At which share of Se replaced by S does the maximum zone-centre vibration frequency of Ga2TeSe (single layer) reach 285.48 cm⁻¹, within 0.80 cm⁻¹? I answered this with PBE calculations in the unnamed plane-wave code. I have 0, 33.3, 66.7 and 100 % to choose from when setting up runs, and nothing in between.

I began with 66.7 % and got 289.84 cm⁻¹.

Since the result is too high and I could not yet tell which way to move, I tried 0 %: 278.43 cm⁻¹.

By a straight line through the two latest results the target lies at about 41 %. At 33.3 %, the closest available, I get 285.03 cm⁻¹.

That is close enough to 285.48 cm⁻¹, so I ended the search here.